# Finding the share of S replaced by Te that gives PtSeS (single layer) a chosen mean nearest-neighbour distance

I want to find the share of S replaced by Te at which PtSeS (single layer) has a mean nearest-neighbour distance of 2.5939 Å, within 0.0080 Å. For this I use PET-MAD-S 1.6 in UPET. My calculations are limited to the following settings: 0, 25, 50, 75 and 100 %.

To start, I take 25 % and get 2.4675 Å.

So far the result is too low, but one point alone does not show the direction. At 75 % I obtain 2.5297 Å.

The value moved towards the target without reaching it, so I go further, to 100 %. It gives 2.5992 Å.

The result lies within the tolerance of the target, so I am done after three runs.